At what biaxial strain in the (001) plane does the mean nearest-neighbour distance of AlInP2 (P-4m2) come to 2.4354 Å, within 0.0010 Å? I answered this with PBE calculations in GPAW. It should be said that runs could only be carried out at -0.8, 0, +0.8 and +1.6 %, and no intermediate settings were considered.

A first run was made at 0 %, and the result is 2.4423 Å. It is known that stretching a crystal usually moves its atoms apart. As the result up to this point was too high, this pointed towards −0.8 %, which gave 2.4356 Å. The result is within the tolerance of the target, so the search finished after two runs.